### Looking for the right density among crystals that contain antimony

There are 11 crystals that contain antimony to choose from, and the target is a density of 6.6 g/cm³, within 0.1 g/cm³. Each candidate gets its own WC calculation in GPAW 26.7.0. Each candidate comes with a known mean atomic mass, shown in the following table.

| candidate | structure | mean atomic mass (u) |
|---|---|---|
| B3SbAs2 | Imm2 | 50.7 |
| GaIn2BiSb2 | Imm2 | 125.3 |
| Al3GaSb2As2 | P-4m2 | 68.0 |
| AlGaSbAs | R3m | 73.3 |
| GaAlSb2 | P3m1 | 85.1 |
| GaIn3SbAs3 | Pm | 95.1 |
| Ga2SbP | P4/mmm | 73.0 |
| In2SbP | P4/mmm | 95.6 |
| Ga4SbP3 | P-43m | 61.7 |
| Ga3Sb2P | I-4m2 | 80.6 |
| Mg3Sb2 | P-3m1 | 63.3 |

Guided by earlier results for crystals that contain antimony, the search relies on the finding that those with a higher mean atomic mass mostly show a higher density.

1. A calculation for Ga3Sb2P opens the search and yields 5.2 g/cm³.
2. Since the value is below the target, In2SbP follows, its mean atomic mass of 95.6 u being higher. It returns 6.6 g/cm³.

That matches the target of 6.6 g/cm³, so this crystal is the one sought.